The aim is to find the biaxial strain in the (001) plane at which the volume per atom of MnCoAs (P4/nmm) equals 12.794 Å³ to within 0.030 Å³. Calculations were performed with PBEsol in Quantum ESPRESSO. The computed settings are restricted to -1, 0, +1 and +2 %.

A first run was made at +2 %. It gives 12.978 Å³. Because stretching a crystal usually gives it more volume and the present value is too high, setting 0 % was taken next. It gave 12.626 Å³. From a straight line through the previous two runs, the target is expected at about +1.0 %. The next run was therefore made at +1 % and gives 12.804 Å³. +1 % yields 12.804 Å³ and thus satisfies the target of 12.794 Å³. The search comprised three runs.

The runs described above are listed below in the order in which they were performed.

| strain (%) | volume per atom (Å³) |
|---|---|
| 2 | 12.978 |
| 0 | 12.626 |
| 1 | 12.804 |